Choice of strain along [110] under uniaxial stress for a required uniaxial stress in ZrCu (CsCl type)

The uniaxial stress of ZrCu (CsCl type) depends on the strain along [110] under uniaxial stress. Target: -0.253 GPa, tolerance 0.060 GPa. Each run is an r2SCAN calculation in VASP 6.6.1. We can run at -1, -0.5, +0.5 and +1 % and at no other setting.

The first run is at -1 %. It gives -0.574 GPa. The last result was too low. The next step follows because more stretching needs more tensile stress. It is +0.5 %, which gives 0.291 GPa.

A linear estimate puts the target near -0.44 %. The run at -0.5 %, the nearest available, gives -0.266 GPa. The result is close enough to -0.253 GPa. The search ends here, after three runs.